We want the biaxial strain in the (0001) plane at which Hf5NbN6 (P-3m1) has a mean nearest-neighbour distance of 2.219 Å, with a tolerance of 0.001 Å. Each run is an LDA calculation in SIESTA 5.4.2. The available settings are -1, -0.5, 0, +0.5 and +1 %. Values between them cannot be run.

The first run, at -1 %, gives 2.211 Å. At this point the result is too low. It is known that stretching a crystal usually moves its atoms apart. Applying this, the next setting is -0.5 %, and the run gives 2.215 Å. A straight line through the last two runs reaches the target at about 0.00 %. The nearest available setting is 0 %, and it gives 2.219 Å. The result meets the target of 2.219 Å within the tolerance. The search stops here.